# Finding the pressure at which ScB2 (P6/mmm) reaches a given shear modulus

Calculations with PBEsol in VASP are used to find the pressure that brings the shear modulus of ScB2 (P6/mmm) to 224.8 GPa, within 2.0 GPa. Calculations are available only at the following settings: 0, 5, 10, 15 and 20 GPa.

The run at 0 GPa comes first and gives 202.3 GPa.
A value that is too low at an extreme setting leaves one direction open. The search moves to 5 GPa, which gives 213.8 GPa.
A linear estimate from the last two runs points to about 9.8 GPa. The closest setting available is 10 GPa, which gives 224.7 GPa.
This is within the tolerance, which ends the search after three runs.